In search of the right biaxial strain in the (0001) plane: the density of AlGa5N6 (P3m1)

Calculations with PBEsol, performed in VASP, are used to locate the biaxial strain in the (0001) plane at which AlGa5N6 (P3m1) has a density of 5.562 g/cm³, within 0.020 g/cm³. Calculations are available only at the following settings: -2.4, -1.2, 0, +1.2 and +2.4 %.

The first run, at 0 %, gives 5.673 g/cm³. It is well established that stretching a crystal usually lowers its density. As the current result was too high, the setting +2.4 % was the sensible next choice, and it returned 5.474 g/cm³. A straight line through the previous two results meets the target at approximately +1.3 %. Running at the nearest available setting, +1.2 %, gives 5.571 g/cm³. The value is acceptably close to 5.562 g/cm³, and no further runs are required.